Among 14 crystals that contain silicon, the aim is to find one with a minimum direct gap of 3.11 eV, within 0.10 eV, by calculating the minimum direct gap with r2SCAN in VASP 6.6.1 for one candidate after another. All structures had first been relaxed with PBEsol.

The table below lists the mean atomic mass, already known, for each candidate.

| candidate | mean atomic mass (u) |
|---|---|
| ZnIn6SiN8 (Pm) | 55.90 |
| Ge2SiN4 (P2_1/m) | 32.77 |
| SiSn2CO8 (Cmmm) | 33.79 |
| SnSiO4 (I4_1/amd) | 35.13 |
| Si4SnC5 (I-4) | 29.11 |
| Si3SnC4 (Cm) | 31.38 |
| BaHg2Si2Te7 (Pc) | 123.99 |
| HfSiCO6 (P1) | 34.95 |
| SiGe7 (P3m1) | 67.06 |
| Si2P2O (Cmc2_1) | 26.82 |
| Si5Sn (P3m1) | 43.19 |
| SiGe2SnO8 (P3m1) | 35.00 |
| Si2GeSnO8 (Cmm2) | 31.29 |
| Si2Ge (Cm) | 42.93 |

The choice is guided by earlier results for crystals that contain silicon: in these, a higher mean atomic mass mostly comes with a smaller minimum direct gap. First comes HfSiCO6, with a minimum direct gap of 5.28 eV. Too high a result calls for a higher mean atomic mass, and SiGe7, with 67.06 u, gives 0.35 eV. On a straight line through the two latest results, the target lies near a mean atomic mass of 49.08 u. Among the remaining candidates, Si5Sn (43.19 u) is closest and yields 0.67 eV. That is too low, so a crystal with a lower mean atomic mass comes next: SiGe2SnO8, whose mean atomic mass is 35.00 u. It gives 3.47 eV. By a linear estimate from the last two results, the target corresponds to a mean atomic mass of about 36.05 u. The closest remaining candidate, SnSiO4 at 35.13 u, gives 3.05 eV. The crystal thus meets the target within the tolerance, and the search ended.